Biaxial strain in the (001) plane as a control on the strain normal to the plane of Ge3SnSe2S2 (Pm)

Goal: a strain normal to the plane of 0.66 % for Ge3SnSe2S2 (Pm), within 0.09 %, by choice of biaxial strain in the (001) plane. The runs are done with rev-vdW-DF2 in VASP 6.6.1. Only the settings -1.6, -0.8, +0.8 and +1.6 % are available for runs.

We start at +1.6 % and obtain -0.87 %. So far the result is too low. We know that a crystal that is stretched in a plane usually gets thinner across it. This points to -0.8 % as the next setting, which gives 0.38 %. A straight line through the last two points hits the target at about -1.34 %. At -1.6 %, the closest available, we obtain 0.82 %. The target of 0.66 % falls between the results for -1.6 % and -0.8 %. These are neighbouring settings, and no setting between them is available. Neither result is close enough. The nearest is -1.6 %, with 0.82 %, and a straight line between the two results reaches the target at roughly -1.31 %.